This entry seeks a crystal with a lattice thermal conductivity at 300 K of 12.0 W/(m K), within 0.5 W/(m K), among 13 crystals that contain cadmium. Each candidate is calculated in turn with PET-OMAD-S, using UPET 0.3.1. The transverse speed of sound of each candidate is known from earlier calculations and is listed below.

| candidate | transverse speed of sound (km/s) |
|---|---|
| MgCd2Se3 (P3m1) | 1.659 |
| Cd2HgTe3 (P3m1) | 1.358 |
| Zn2Cd2TeS3 (P3m1) | 1.913 |
| CdTe (zinc blende) | 1.528 |
| ZnCdHgTe3 (Imm2) | 1.542 |
| CdZnS2 (P-4m2) | 2.304 |
| Cd2HgS3 (Imm2) | 1.663 |
| ZnCdO2 (P3m1) | 2.054 |
| CdSe (zinc blende) | 1.611 |
| BeCdTeSe (Pmm2) | 2.091 |
| MgCdO2 (I-42d) | 2.464 |
| ZnCd2S3 (Imm2) | 2.149 |
| HgCdTe2 (P3m1) | 1.306 |

For crystals that contain cadmium, earlier calculations indicate that the lattice thermal conductivity at 300 K is mostly higher where the transverse speed of sound is higher. The selection of candidates follows this trend.

1. ZnCdO2 is taken first. Its lattice thermal conductivity at 300 K is 4.3 W/(m K).
2. The value lies below the target, so CdZnS2, whose transverse speed of sound of 2.304 km/s is higher, is calculated next, giving 15.6 W/(m K).
3. From the last two results, a linear estimate suggests a transverse speed of sound of about 2.224 km/s. The remaining candidate nearest to this is ZnCd2S3 (2.149 km/s), giving 11.7 W/(m K).

This crystal meets the target within the tolerance and is the one sought, found after three runs.